Which of 10 crystals of space group P-4m2 had a formation energy of -3.6082 eV/atom, to within 0.1000 eV/atom, was determined by calculating one candidate at a time with PW91 in VASP.

The following table gives the volume per atom of the candidates, as found in earlier calculations.

\begin{tabular}{lr}
\hline
candidate & volume per atom (Å³) \\
\hline
SiSn2Pb & 33.81 \\
HfSiC2 & 13.25 \\
ZrHfS4 & 20.65 \\
ZrHfSe4 & 24.10 \\
TaSi3Ge4 & 23.13 \\
YTaO4 & 11.66 \\
ZrHfO4 & 11.36 \\
Si3Ge4Sn & 23.92 \\
Si3Ge4Pb & 24.60 \\
Si7Ge8Sn & 23.00 \\
\hline
\end{tabular}

Since earlier results for crystals of space group P-4m2 had mostly paired a larger volume per atom with a higher formation energy, this relation was used to pick the next candidate.

The first candidate, Si3Ge4Sn, gave a formation energy of 0.0669 eV/atom. The value lay above the target. ZrHfO4, with a smaller volume per atom of 11.36 Å³, was calculated next and gave -3.5651 eV/atom. This crystal met the tolerance, and the search stopped after two runs.